We look for the strain along [110] under uniaxial stress at which Si2GeC (P-4m2) has a Fermi velocity of 5.62 ×10⁵ m/s (to within 0.02 ×10⁵ m/s), using PBEsol in GPAW. Runs can be performed at -2.4, -1.6, -0.8 and 0 %, but not at any intermediate setting.

Starting at -0.8 %, we obtain 5.39 ×10⁵ m/s. Too low so far. To see which way to move, we add a run at -2.4 %, giving 5.61 ×10⁵ m/s. The result falls within the tolerance, and no further runs are needed.